Tuning the density of MnAlGe (P4/nmm) through the biaxial strain in the (001) plane

The aim is to find the biaxial strain in the (001) plane at which the density of MnAlGe (P4/nmm) reaches 5.777 g/cm³, within 0.009 g/cm³. Calculations with SevenNet-l3i5 in SevenNet 0.13.0 are used to answer this. Runs can be performed at -2.25, -1.5, -0.75 and 0 %, and at no settings in between.

Starting from 0 %, the first result is 5.727 g/cm³. At this point the result is too low. It is known that stretching a crystal usually lowers its density. This points the search toward -1.5 %, where the value is 5.840 g/cm³. From the last two runs, a linear estimate puts the target at about -0.66 %. The closest setting available is -0.75 %, and there the result is 5.783 g/cm³. This meets the target of 5.777 g/cm³: at -0.75 %, the value is 5.783 g/cm³, reached after three runs.